### Product of resistivity and mean free path among crystals that contain niobium

For 11 crystals that contain niobium, the product of resistivity and mean free path is not yet known. The crystal that reaches 10.8 ×10⁻¹⁶ Ω m², within 0.4 ×10⁻¹⁶ Ω m², is located by calculating the candidates successively with PBEsol in VASP 6.6.1.

For each of the candidates, the Fermi velocity is already known from previous calculations and is shown below.

```
candidate,structure,mean Fermi velocity (×10⁵ m/s)
HfNbSi2,R-3m,4.09
HfNbC2,R-3m,6.42
NbP,Cmcm,4.21
NbVN2,P3m1,2.71
TaNbW2,Cmm2,5.91
NbMoN2,Imm2,4.96
NbW,P2_1/m,6.49
NbVCO,P3m1,3.04
NbIr,P4/mmm,6.23
TiNb,CsCl type,3.98
TiNbB,P3m1,2.68
```

The choice follows a trend seen in earlier results for crystals that contain niobium, in which a higher Fermi velocity mostly goes with a smaller product of resistivity and mean free path. The first candidate is NbP, for which the product of resistivity and mean free path comes out as 12.0 ×10⁻¹⁶ Ω m². A higher Fermi velocity is called for, as the last value was too high. For TaNbW2, with a Fermi velocity of 5.91 ×10⁵ m/s, the calculation gives 7.4 ×10⁻¹⁶ Ω m². A straight line through the last two results places the target at a Fermi velocity of about 4.65 ×10⁵ m/s. Of the remaining candidates, NbMoN2 comes nearest (4.96 ×10⁵ m/s), and it gives 10.7 ×10⁻¹⁶ Ω m². This crystal is the one sought, and the search concludes after three runs.